Finding the biaxial strain in the (0001) plane at which MnGeO3 (R-3) reaches a given density

Using PBEsol in GPAW, we search for the biaxial strain in the (0001) plane at which the density of MnGeO3 (R-3) lies within 0.004 g/cm³ of 5.662 g/cm³. We are restricted to the settings -1.5, -1, -0.5 and 0 %, and no other runs can be performed.

We begin at 0 % and obtain 5.573 g/cm³. At this stage the value is too low. It is known that stretching a crystal usually lowers its density, and so the setting -0.5 % should bring the value closer to the target. The run gives 5.601 g/cm³. Drawing a straight line through the last two results, we expect the target near -1.59 %. We therefore run at -1.5 %, the closest setting available, and obtain 5.662 g/cm³. The result is within the tolerance of the target, so we stop here, having made three runs.